We have 12 crystals that contain indium and want one with an effective electron mass of 0.115 mₑ, within 0.010 mₑ. The effective electron mass is calculated for one candidate at a time, with PBE using Quantum ESPRESSO. For each candidate, the minimum direct gap is known from earlier calculations:

\begin{tabular}{lr}
\hline
candidate & minimum direct gap (eV) \\
\hline
Ga3InN4 (Pc) & 1.0 \\
CsInTeSe (Fmmm) & 1.5 \\
ScAl2InN4 (I-4) & 2.7 \\
Sc3InN4 (R-3m) & 1.7 \\
Y6ScInN8 (P2/m) & 0.5 \\
Sc3InN4 (Cmmm) & 0.8 \\
ScGaInN3 (P2\_1/m) & 1.5 \\
GaIn3P4 (P-43m) & 0.6 \\
Ga3InN4 (Cm) & 0.9 \\
YSc2AlIn2N6 (Cm) & 1.8 \\
YSc2InN4 (P4/mmm) & 0.3 \\
YSc4Al2InN8 (Cm) & 2.4 \\
\hline
\end{tabular}

Since earlier results for crystals that contain indium show that a larger minimum direct gap mostly goes with a larger effective electron mass, we can use the minimum direct gap to guide the choice.

First we calculate Ga3InN4 (Cm) and obtain 0.103 mₑ. Below the target: a larger minimum direct gap is needed, and CsInTeSe, at 1.5 eV, gives 0.416 mₑ. This is too high, so a crystal with a smaller minimum direct gap comes next: Ga3InN4 (Pc), with 1.0 eV. It gives 0.108 mₑ. That is close enough to 0.115 mₑ, and the search ends with this crystal.